**The pressure at which MgTe (P4_2/mnm) reaches a target band gap**

At which pressure does the band gap of MgTe (P4_2/mnm) come to 4.059 eV? We accept results within 0.007 eV. The calculations use G0W0@r2SCAN in VASP 6.6.1. Before these calculations, the structures had been relaxed with a different method, r2SCAN. Only the following settings are possible for the runs: 0, 0.5, 1 and 1.5 GPa.

At 1 GPa, the first run gives 4.154 eV. The result is too high. One run is not enough to show the direction. So we also run at 1.5 GPa, which gives 4.197 eV. A straight line through the last two runs reaches the target at about −0.10 GPa. The nearest setting we can use is 0 GPa. It gives 4.057 eV. This is within the tolerance of the target, so the search ends.